For In5Sb3P2 (Imm2), which strain along [010] under uniaxial stress brings the volume per atom to 30.75 Å³, give or take 0.02 Å³? We find out by running PBEsol in VASP 6.6.1. Keep in mind that the runs are limited to -1, 0, +1 and +2 %.

At −1 %, the first result is 30.48 Å³. The current value is too low. From physics, stretching a crystal usually gives it more volume, so the search moves on to 0 %. The result is 30.62 Å³. Drawing a straight line through the last two results, we expect the target at about +0.9 %. At +1 %, the nearest setting we can use, the result is 30.75 Å³. That meets the target, so we stop after three runs.

For reference, every run from this section is collected in the following table, from first to last.

| strain (%) | volume per atom (Å³) |
|---|---|
| −1 | 30.48 |
| 0 | 30.62 |
| 1 | 30.75 |